Using tblite with GFN1-xTB, we search for the biaxial strain in the (010) plane at which the mean nearest-neighbour distance of Ga5SbAs4 (Imm2) equals 2.5107 Å within 0.0005 Å. The set of available settings is limited to 0, +0.5, +1 and +1.5 %.

We start at +0.5 %, which gives 2.5124 Å.

The value so far is too high. Since stretching a crystal usually moves its atoms apart, the next setting should be 0 %, which gives 2.5097 Å. Neither 0 % nor +0.5 % gives a result within the tolerance, even though the target of 2.5107 Å lies between them and they are adjacent settings. The closest result is that of 0 %, namely 2.5097 Å, and a linear estimate places the target at about +0.19 %.